Among 12 films with (100) faces that contain oxygen, which one has an ionisation energy of 6.1 eV, within 0.1 eV? r2SCAN+D3(BJ)-ATM calculations in the unnamed plane-wave code are run for one candidate at a time. The mean nearest-neighbour distance of each candidate is known from earlier calculations. The table lists them.

| candidate | crystal structure | film | mean nearest-neighbour distance (Å) |
|---|---|---|---|
| Al2O3(100) | C2/m | 17.4 Å | 1.781 |
| ZnAlNO(100) | Pca2_1 | 13.7 Å | 1.834 |
| SrCaTi2O6(100) | – | 8 Å, O at the surface | 1.989 |
| Sr2ZnCu2S2O2(100) | I4/mmm | 4.0 Å | 2.202 |
| Mg4Zn3O7(100) | C2/m | 9.5 Å | 2.027 |
| SiGeO4(100) | Cmmm | 9.2 Å | 1.762 |
| Sr3Ca3Ti6S4O14(100) | – | 8 Å, S at the surface | 2.068 |
| CaSO4(100) | Cmcm | 10.5 Å | 1.621 |
| HfO2(100) | P4_2/nmc | 19.7 Å | 2.042 |
| ScHfTaO6(100) | P4_2nm | 7.2 Å | 1.951 |
| SrTiO3(100) | I4/mcm | 11.1 Å | 1.989 |
| Li2MgZrO4(100) | I-4m2 | 10.5 Å | 2.056 |

For films with (100) faces that contain oxygen, earlier results indicate that the ionisation energy is mostly lower where the mean nearest-neighbour distance is larger. The search uses this to decide which candidate to try.

1. The first candidate is Mg4Zn3O7(100). Its ionisation energy is 4.4 eV.
2. Too low. Next is a crystal with a smaller mean nearest-neighbour distance, ZnAlNO(100) at 1.834 Å. Result: 5.7 eV.
3. A straight line through the last two results puts the target at a mean nearest-neighbour distance of about 1.775 Å. Of the candidates left, Al2O3(100) comes nearest, with 1.781 Å. It gives 7.1 eV.

Status: no match. Expected mean nearest-neighbour distance range: 1.781 Å to 1.834 Å, from the results so far and the search rule. Untried candidates in this range: none. Closest result: ZnAlNO(100), with 5.7 eV.